Target: a band gap of 1.483 eV, within 0.090 eV, for one of 9 crystals that contain calcium. Calculations are done one at a time with WC in FLEUR MaX-R8.1. Before these calculations, all structures had been relaxed using PBEsol. The mean atomic mass, already known, is listed for each candidate:

| candidate | structure | mean atomic mass (u) |
|---|---|---|
| KCaZrBiO6 | F-43m | 47.54 |
| CaCd | CsCl type | 76.24 |
| Sr2CaBi2 | P-3m1 | 126.66 |
| CaMgSO | R3m | 28.11 |
| SrCaTi2O6 | Imm2 | 31.94 |
| CaZn2As2 | P-3m1 | 64.14 |
| Ca3AsBr3 | Pm-3m | 62.12 |
| CaMg2BiP | P3m1 | 65.73 |
| Ca2GaPb | Amm2 | 89.27 |

Guide for the choice: in earlier results for crystals that contain calcium, a higher mean atomic mass mostly comes with a smaller band gap. For SrCaTi2O6, taken first, the band gap is 2.175 eV. The result is above target. Next comes Ca3AsBr3, whose mean atomic mass is higher at 62.12 u, and it gives 1.513 eV. This crystal fits the target, and the search ends after two runs.